At which share of S replaced by O does the Young's modulus of SnS2 (Fd-3m) reach 71.8 GPa, within 3.0 GPa? Calculations with r2SCAN in VASP answer this. Runs could be performed at 0, 12.5, 50, 75 and 100 % and at no other settings.

A first calculation at 50 % gives 103.8 GPa. A second run at 75 % is needed, because the value is too high and one run does not reveal which way to move. It gives 126.2 GPa. The last two runs, joined by a straight line, point to about 14 %. The closest available setting, 12.5 %, gives 80.8 GPa. By a linear estimate from the last two runs, the target lies at about 0 %. At 0 %, the nearest setting available, the value is 73.4 GPa. The result falls within the tolerance, which concluded the search.